The question is which pressure gives VHI (P6_3/mmc) a density of 4.371 g/cm³, within 0.040 g/cm³. It is answered by calculations with PBE, carried out in GPAW 26.7.0. Calculations are available only at the following settings: 0, 2, 4 and 8 GPa.

The first setting tried is 0 GPa, and the value there is 4.168 g/cm³. Because pressure raises the density, a value that is too low points the search towards 4 GPa, where the result is 4.569 g/cm³. A linear estimate from the last two runs puts the target at about 2.0 GPa. The closest setting available is 2 GPa, and it gives 4.384 g/cm³. The result agrees with the target of 4.371 g/cm³ within the tolerance, so the search stops here.